The biaxial strain in the (0001) plane at which the mean nearest-neighbour distance of HfSe2 (CdI2 type) reaches 2.6490 Å within 0.0010 Å is sought. It is determined by LDA calculations with SIESTA 5.4.2. The settings available for runs are limited to -1.5, -0.75, 0, +0.75 and +1.5 %.

The first run, at 0 %, gives 2.6416 Å. It is known that stretching a crystal usually moves its atoms apart. With the current value too low, +1.5 % was therefore chosen next, and 2.6525 Å was obtained. A linear estimate from the last two runs puts the target near +1.02 %. At +0.75 %, the closest setting available, 2.6470 Å is obtained. The search ends without a match. The results for +0.75 % and +1.5 %, which are adjacent settings, bracket 2.6490 Å, yet both fall outside the tolerance. +0.75 % comes closest, at 2.6470 Å. Linear interpolation places the target at roughly +1.02 %.